Which share of As replaced by Bi puts the volume per atom of LiMgAs (half-Heusler) at 22.561 Å³, within 0.300 Å³? Calculations with PET-OMAD-S in UPET 0.3.1 settle it. Runs are only available at 0, 25, 50, 75 and 100 %.

First run at 25 %, result 20.884 Å³. That is too low, and one run doesn't tell which way to go, so I tried 50 %: 22.387 Å³. That is close enough, so the search stops after two runs.